The volume per atom of crystals of space group P4mm: a search for a given value

To identify which of 12 crystals of space group P4mm reaches a volume per atom of 13.29 Å³ within 0.30 Å³, the volume per atom is calculated candidate by candidate with PBEsol as implemented in GPAW. The table below lists the known mean atomic mass of each candidate.

| candidate | mean atomic mass (u) |
|---|---|
| Ti2Al3AgRu4 | 68.9 |
| LaCeCo2Si2 | 75.5 |
| CaTl2Si2 | 101.0 |
| TiCu2Mo | 67.7 |
| MnCr3GaSn | 66.6 |
| SrTi2GeO6 | 35.2 |
| NiPdSiGe | 66.5 |
| LiNbO3 | 29.6 |
| TiPbTeO2 | 82.9 |
| Ba2TiPbO6 | 62.6 |
| ZnAlCd | 68.3 |
| Mn3Al5Cu3Hg | 57.6 |

For crystals of space group P4mm, it is known from earlier results that the volume per atom is mostly larger where the mean atomic mass is higher. This relation served as a guide in the search.

1. The first crystal examined is LaCeCo2Si2, and its volume per atom is 18.37 Å³.
2. To lower the result, a crystal with a lower mean atomic mass is selected: Mn3Al5Cu3Hg (57.6 u). Its calculation yields 13.36 Å³.

The target of 13.29 Å³ is reached within the tolerance, and the search was completed after two runs with this crystal.